Among 10 sheets that contain hafnium, a crystal is sought whose ionisation energy equals 5.74 eV, within 0.04 eV. Each candidate is calculated in turn with LDA in GPAW. The geometries come from an earlier relaxation with r2SCAN+D3(BJ).

The following table lists the band gap of each candidate, known from earlier calculations.

| candidate | form | band gap (eV) |
|---|---|---|
| HfS3 | 2 layers | 0.9 |
| HfS2 | 3 layers | 1.0 |
| ZrHfSe2S2 | single layer | 0.6 |
| HfSn2S6 | 2 layers | 0.8 |
| Hf2TeSeS2 | single layer | 0.0 |
| ZrHfSn2S8 | single layer | 1.2 |
| Hf2Se3S | 2 layers | 0.5 |
| ZrHfSe3S | single layer | 0.5 |
| Hf2TiS6 | 2 layers | 0.5 |
| ZrHfSe4 | single layer | 0.4 |

Guided by earlier results for sheets that contain hafnium, in which a larger band gap mostly came with a higher ionisation energy, the search picks its candidates accordingly. For the first candidate, HfS2, the ionisation energy comes out as 6.51 eV. Because the last result is too high, Hf2Se3S is chosen next for its smaller band gap, 0.5 eV. It yields 5.86 eV. According to a linear estimate from the last two results, the target corresponds to a band gap of about 0.4 eV. The nearest remaining candidate is ZrHfSe4, at 0.4 eV, which yields 5.74 eV. That crystal meets the target of 5.74 eV, and the search stops here.